A crystal with the wanted ionisation energy, picked from films that contain caesium

Which of these 16 films that contain caesium has an ionisation energy of 6.086 eV, give or take 0.200 eV? We work through them one by one with PBEsol runs in the unnamed code. The table below gives the band gap of each candidate, taken from earlier calculations.

| candidate | crystal structure | film | band gap (eV) |
|---|---|---|---|
| CsCd4P3(11-20) | R-3m | 8.7 Å | 0.4 |
| Cs2PtBr4F2(110) | – | 8 Å, F at the surface | 1.7 |
| CsNiCl3(11-20) | P6_3/mmc | 10.6 Å | 0.4 |
| CsErSe4(100) | P4/nbm | 6.1 Å | 0.2 |
| Cs2PtBr6(110) | Fm-3m | 11.3 Å | 1.3 |
| CsVBr3(11-20) | P6_3/mmc | 7.5 Å | 0.3 |
| CsRbO2(100) | Imm2 | 8.4 Å | 1.0 |
| Cs2CuAuO2(010) | C2/m | 11.6 Å | 0.9 |
| CsAg3S2(100) | C2/m | 7.3 Å | 0.9 |
| Cs2PtH2Br4(110) | – | 8 Å, H at the surface | 2.6 |
| Cs3Rb3IBr2Cl3(100) | Cmm2 | 8.7 Å | 3.7 |
| Cs4CdAsP(11-20) | R3m | 6.2 Å | 0.5 |
| Cs3RbI2Br2(10-10) | R-3m | 6.0 Å | 3.1 |
| Cs2NbCuSe4(100) | Fddd | 5.7 Å | 0.2 |
| Cs3AlF6(110) | Fm-3m | 6.5 Å | 5.0 |
| CsCaBr3(10-10) | P6_3/mmc | 6.7 Å | 4.4 |

In earlier results for films that contain caesium, those with a larger band gap mostly showed a higher ionisation energy. So we lean on the band gap when choosing. Run 1 is CsVBr3(11-20), and the ionisation energy comes out as 3.011 eV. Too low, so we chose Cs3Rb3IBr2Cl3(100), with a larger band gap of 3.7 eV. It gives 5.064 eV. Below target. Next is Cs3AlF6(110), with a larger band gap (5.0 eV). Result: 6.290 eV. A straight line through the last two results puts the target at a band gap of about 4.8 eV. Of those left, CsCaBr3(10-10) (4.4 eV) is closest, and it gives 6.115 eV. That settles it: this is the crystal we were looking for.